We search for the biaxial strain in the (10-10) plane that brings the volume per atom of Zn2Cd5Se6S (R3m) to 27.0 Å³ within 0.1 Å³, using Stillinger-Weber in LAMMPS. Runs are available at 0, +1.5, +3 and +4.5 % and at no other setting.

We start at 0 % and obtain 25.7 Å³. It is known that stretching a crystal usually gives it more volume. As the present result is too low, the search continues with +1.5 % and finds 26.3 Å³. The linear estimate from the last two runs points to about +3.2 %, so we run at +3 %, the closest available setting. It yields 26.8 Å³. Since the last step goes the right way but stops short, we move on to +4.5 % and get 27.3 Å³. Between +3 % and +4.5 %, two adjacent settings, the result passes through 27.0 Å³. Neither setting comes within the tolerance, and the search ends here. +3 % lies closest with 26.8 Å³. A straight line through both results meets the target at about +3.6 %.